The search looks for the biaxial strain in the (010) plane that brings the maximum zone-centre phonon frequency without LO shift of Cd2Ag3BiO6 (C2/m) to 528.74 cm⁻¹ within 1.00 cm⁻¹, using MACE-MPA-0 calculations in MACE. Each run must use one of the following settings: -3, -2, -1 and 0 %.

Run 1 at 0 %: 521.40 cm⁻¹. The first run used an end of the available range and gave a value below the target. Only settings on one side remain, so -1 % is run next. It gives 528.11 cm⁻¹. With this result inside the tolerance, the search for 528.74 cm⁻¹ is complete.